### Target lattice thermal conductivity at 300 K for LiF (rock salt): search over biaxial strain in the (111) plane

The aim is to find the biaxial strain in the (111) plane at which LiF (rock salt) has a lattice thermal conductivity at 300 K of 12.2 W/(m K), to within 0.2 W/(m K). Calculations use PBEsol in VASP 6.6.1. Runs are possible only at -0.5, 0, +0.5 and +1 %, so the answer is limited to these settings.

A first run at -0.5 % yields 15.3 W/(m K). Run one was made at the edge of the available settings. Its value was too high, which leaves settings on one side only. Setting 0 % comes next and gives 14.3 W/(m K). Drawing a straight line through the last two points gives about +1.05 %. The nearest setting we can use, +1 %, yields 12.1 W/(m K). The result is close enough to 12.2 W/(m K), and no further runs are needed.